Screening of crystals that contain germanium for a prescribed shear modulus

From 11 crystals that contain germanium, a crystal with a shear modulus of 14.2 GPa, within 2.0 GPa, is to be found. Candidates are calculated singly with SevenNet-0 in SevenNet 0.13.0. Values of formation energy already calculated for the candidates are collected in the following table.

| candidate | structure | formation energy (eV/atom) |
|---|---|---|
| BaLuAl4Ge4 | P2/m | -0.36 |
| CaLuAl4Ge4 | P2/m | -0.39 |
| Si4Ge5Sn | Imm2 | 0.02 |
| Ti3Co3Si2Ge | P-62m | -0.78 |
| Si2Ge3Sn3 | P3m1 | 0.09 |
| ZrTiGe2O6 | R3m | -2.34 |
| Ti3Pt3Si2Ge | P-6 | -0.93 |
| Co3Ni5Si3Ge5 | Pm | -0.38 |
| MgZnSiGeO6 | R3 | -2.15 |
| Pd2SiGe | P2_1/m | -0.51 |
| Si2GeSnO8 | Pm | -2.06 |

The choice is guided by a trend seen in earlier results for crystals that contain germanium: as the formation energy rises, the shear modulus mostly falls. First, MgZnSiGeO6 is calculated. Its shear modulus is 71.8 GPa. Since the value is too high, Ti3Co3Si2Ge is calculated next for its higher formation energy of -0.78 eV/atom. The result is 53.9 GPa. This is too high, so a crystal with a higher formation energy is taken next: Si2Ge3Sn3, with 0.09 eV/atom. It gives 14.0 GPa. This crystal is therefore the one that was sought, and the search ends.